Which of these 11 crystals that contain silicon comes to a density of 4.7 g/cm³, within 0.3 g/cm³? Each is calculated in turn with PBE using VASP. The table below gives the known mean atomic mass of every candidate.

```
candidate  structure  mean atomic mass (u)
Ta5Si         P4/mmm                155.47
SiSb2Cl2      I4/mmm                 68.50
Nd3Si2I         Cmmm                102.63
SiP7            P4mm                 30.61
LiSi2N2         Pmmm                 18.22
RbZr2Si3      P6/mmm                 58.70
Si4B2F        spinel                 21.85
TaSi3          F-43m                 66.30
IrSiO             Pm                 78.77
Si2B          P4/nmm                 22.33
HfSi       rock salt                103.29
```

Previous work on crystals that contain silicon shows that their mean atomic masses and densities mostly increase together, which guides the selection. We begin with Ta5Si. Its density comes out as 14.8 g/cm³. The last value is too high. A lower mean atomic mass points to RbZr2Si3, at 58.70 u, which gives 2.6 g/cm³. A straight line through the last two results puts the target at a mean atomic mass of about 75.36 u. Of the remaining candidates, IrSiO comes nearest, with 78.77 u, and it gives 9.4 g/cm³. The last two results, joined by a straight line, reach the target at a mean atomic mass of about 64.90 u. Next comes TaSi3, the closest left at 66.30 u, which gives 6.0 g/cm³. No crystal meeting the condition was found in four runs. Taken together with the guiding rule, the results narrow the wanted mean atomic mass to the interval between 58.70 u and 66.30 u. The untried candidates all lie outside it, so the search ends. The closest value obtained was 6.0 g/cm³, for TaSi3.